Reaching a target mean nearest-neighbour distance in HfSeS (single layer) by adjusting the biaxial strain in its plane

Using PBE in GPAW 26.7.0, we look for the biaxial strain in its plane that brings the mean nearest-neighbour distance of HfSeS (single layer) to 2.606 Å, with a tolerance of 0.001 Å. The available settings are limited to 0, +0.75, +1.5 and +2.25 %.

We start at 0 % and get 2.600 Å.

Our current value is too low, and stretching a crystal usually moves its atoms apart. The search therefore moves to +1.5 %, which gives 2.612 Å.

From a straight line through the previous two runs, the estimate is about +0.75 %. The next run is at +0.75 %, as near to it as we can get, giving 2.606 Å.

This lies within the tolerance around the target of 2.606 Å, and the search stops after three runs.